We determine at what pressure the minimum direct gap of K3Sb (Fm-3m) comes to 1.06 eV within a tolerance of 0.02 eV. The calculations are carried out with PBEsol in VASP 6.6.1. Within the present set of calculations, the setting can take only the values 0, 0.5, 1 and 1.5 GPa, and values in between are not accessible.

Starting at 0 GPa, we obtain 0.81 eV.

The extreme setting used in the first run produced a value that was too low, which leaves only one side of the range open. The run with 0.5 GPa follows and gives 0.94 eV.

The linear estimate from the last two runs places the target at roughly 0.96 GPa, so the next run is made at 1 GPa, the nearest setting available. It gives 1.06 eV.

With this value inside the tolerance, the search is complete after three runs.